The task is to find, among 13 crystals that contain gold, a crystal with a density of states near the Fermi level of 0.34 states/eV per atom, within 0.01 states/eV per atom. Candidates are calculated one after another with revPBE in GPAW. Before the present calculations, all structures were relaxed with PBE. Each candidate's mean atomic mass is available beforehand and is shown in the table.

```
candidate   structure  mean atomic mass (u)
Mn2NiAuBi2        R3m                 130.6
Mn2NiAuPb2        R3m                 130.0
BaZrAl4Au4       P4mm                 112.4
AlAuSe2          P3m1                  95.5
AuB3P3             Pm                  46.0
InAuSb2           R3m                 138.8
InAuSn           P3m1                 143.5
GaAuSe2          P3m1                 106.2
Li4InAuGe2       R-3m                  60.6
CuAuSn2         P-3m1                 124.5
Mn2NiAuAs2        R3m                  85.9
Mn2NiAuSb2        R3m                 101.5
InAu2Sb         P-6m2                 157.6
```

Earlier results for crystals that contain gold show that those with a higher mean atomic mass mostly have a higher density of states near the Fermi level. This guides the choice of the next candidate.

The calculation for InAu2Sb, the first candidate, yields 0.36 states/eV per atom. Too high. We move to a lower mean atomic mass and take InAuSn, whose mean atomic mass is 143.5 u. The result is 0.42 states/eV per atom. Against expectation, the result for InAuSn is further from the target than before. Other factors besides the mean atomic mass must play a role. We continue. Since the value lies above the target, CuAuSn2 follows, with its lower mean atomic mass of 124.5 u. It yields 0.34 states/eV per atom. With this value the target of 0.34 states/eV per atom is met within the tolerance, and this crystal is taken as the one sought.